Among 11 crystals that contain tantalum, one with a maximum zone-centre phonon frequency without LO shift of 214 cm⁻¹ ± 30 cm⁻¹ is sought. Each candidate is calculated in turn, using PBE in the unnamed code.

Mean nearest-neighbour distance from earlier calculations, by candidate:

| candidate | structure | mean nearest-neighbour distance (Å) |
|---|---|---|
| TaCoSi2 | Pmmm | 2.553 |
| HfTa3C4 | Pm-3m | 2.257 |
| TaCuO3 | Cmcm | 1.904 |
| TaNb2VO10 | Amm2 | 1.816 |
| GdTaO4 | P2/c | 1.995 |
| TaCo2Ir | P4/mmm | 2.643 |
| TaNbCoRu5 | Immm | 2.729 |
| TaVC2 | P4/mmm | 2.166 |
| Ta5O12 | C2 | 1.882 |
| TiTaSi2 | Pmmm | 2.600 |
| Li2TaAsO6 | R-3 | 1.894 |

Earlier results for crystals that contain tantalum show that those with a larger mean nearest-neighbour distance mostly have a lower maximum zone-centre phonon frequency without LO shift. This guides the choice of candidates. TaCuO3 is calculated first: 808 cm⁻¹. A candidate with a larger mean nearest-neighbour distance should bring the value down. The next one is TaNbCoRu5, whose mean nearest-neighbour distance is 2.729 Å, and it gives 240 cm⁻¹. TaNbCoRu5 meets the target of 214 cm⁻¹ with 240 cm⁻¹, after two runs.